For MoS2 (P6_3/mmc), the band gap is to reach 0.745 eV, within 0.004 eV. The biaxial strain in the (0001) plane needed for this is found with PBE+SOC calculations in GPAW 26.7.0. These calculations start from structures relaxed with PBE+D3(BJ). The calculations cover only the settings -1.6, -0.8, 0, +0.8 and +1.6 %.

The search starts at +1.6 %. This gives 0.722 eV. The opening run used the extreme setting at one end. Its result was too low. So the search moves inward to 0 %. This gives 0.761 eV.

A linear estimate from the last two runs puts the target near +0.66 %. The closest available setting is +0.8 %, which gives 0.745 eV. This lies close enough to the target of 0.745 eV. The search stops after three runs.

The table that follows summarises the runs. Their order is the order of calculation.

| strain (%) | band gap (eV) |
|---|---|
| 1.6 | 0.722 |
| 0 | 0.761 |
| 0.8 | 0.745 |